The task is to find which of 8 crystals of space group Pm-3m has a maximum zone-centre phonon frequency without LO shift of 1376 cm⁻¹, within 5 cm⁻¹. The maximum zone-centre phonon frequency without LO shift is calculated one candidate at a time with PET-MAD-S 1.6 in UPET.

We already have the volume per atom of each candidate from previous calculations. They are:

```
candidate  volume per atom (Å³)
YB6                        9.62
Lu3InC                    21.32
Ca3SiO                    20.66
Ca3SnO                    22.41
Ca3PbO                    22.71
Ca3GeO                    20.83
Y4PSe3                    23.62
Ca3NF3                    15.71
```

Earlier results for crystals of space group Pm-3m show that those with a larger volume per atom mostly have a lower maximum zone-centre phonon frequency without LO shift. That gives a sensible way to choose which candidate to try.

Starting with Ca3PbO, the calculated maximum zone-centre phonon frequency without LO shift is 289 cm⁻¹. The result is below the target. I therefore moved to a crystal with a smaller volume per atom, namely YB6 (9.62 Å³), which gives 1376 cm⁻¹. That is close enough to 1376 cm⁻¹, so the search stops with this crystal.